**The share of S replaced by Te at which TaS2 (single layer) reaches a target lattice parameter a**

For TaS2 (single layer), we search for the share of S replaced by Te that brings the lattice parameter a to 3.35 Å. A result within 0.02 Å counts as a match. The method is PBEsol, and the program is Quantum ESPRESSO. Only the following settings are possible for the runs: 0, 25, 62.5, 75 and 100 %.

The first result, at 75 %, is 3.55 Å.

This is too high. One run does not show which way to go. So we make a second run at 62.5 %. It gives 3.49 Å.

Fitting a straight line to the last two runs, we expect the target at about 33 %. We run at 25 %, as close as we can get. The result is 3.36 Å.

That is close enough to the target of 3.35 Å. The search stops here.